For SrWO4 (I4_1/a), we want to find the biaxial strain in the (110) plane at which the band gap comes to 4.23 eV, within 0.01 eV. We answer this with calculations using PBEsol in Quantum ESPRESSO 7.5. It helps to know from the start that runs are possible only at -3.6, -2.4, -1.2 and 0 % and at no setting in between.

The first run, at 0 %, gives 4.38 eV. With -1.2 %, the next run gives 4.33 eV. We chose this setting because the first run, made at one end of the range, gave a value that was too high, which leaves only the settings on one side.

A straight line through the last two runs reaches the target at about -3.6 %. The nearest setting available is -3.6 %, and it gives 4.09 eV. If we draw a straight line through the last two results, it meets the target at roughly -2.2 %. We take the closest available setting, -2.4 %, and get 4.23 eV. Because this is within the tolerance, the search is finished after four runs.